At which pressure does the density of Li2O2 (P6_3/mmc) reach 2.29 g/cm³, within 0.01 g/cm³? Calculations with PBE in the unnamed plane-wave code answer the question. Calculations are available only at -1, 0, 1.5 and 7.5 GPa.

The calculation at 7.5 GPa, the first in the series, gives 2.50 g/cm³. So far the value is too high. It is known that pressure raises the density, and this points to 1.5 GPa as the next setting. The calculation there gives 2.34 g/cm³.

On a straight line through the last two runs, the target falls at roughly -0.4 GPa. The next run is therefore at 0 GPa, which gives 2.29 g/cm³. This meets the target of 2.29 g/cm³ within the tolerance, which ends the search.

The following table gives every run mentioned above, listed in the order they were made.

| pressure (GPa) | density (g/cm³) |
|---|---|
| 7.5 | 2.50 |
| 1.5 | 2.34 |
| 0 | 2.29 |